Which of 13 crystals of space group P3m1 had a minimum direct gap of 2.79 eV, within 0.10 eV? To find out, we calculated the minimum direct gap of one candidate at a time, using r2SCAN in GPAW 26.7.0. We did not relax the structures in this step. They had already been relaxed with PBEsol. The table below lists the mean atomic mass of each candidate, which was already known before the search.

```
candidate	mean atomic mass (u)
AlGa3Sb4	90.40
ScAl4BN6	20.64
Zn5HgTe4Se2	99.65
Ga6AsP5	54.01
Mg6SeS5	32.09
LuAlO3	49.99
SrAlGeH	47.06
Ba2NiPtO6	62.44
ScInN2	46.95
CsTiTlH6	43.47
Al5InP6	36.30
Zn2HgTeS2	87.18
B2SbP	43.59
```

Our choice was guided by earlier results for crystals of space group P3m1. In those, a higher mean atomic mass had mostly come with a smaller minimum direct gap.

The search started with B2SbP. The calculation gave 1.35 eV. The last value was too low, so we looked for a lower mean atomic mass. With 20.64 u, ScAl4BN6 fit, and it gave 2.74 eV. This was the crystal we had been looking for, so the search stopped here.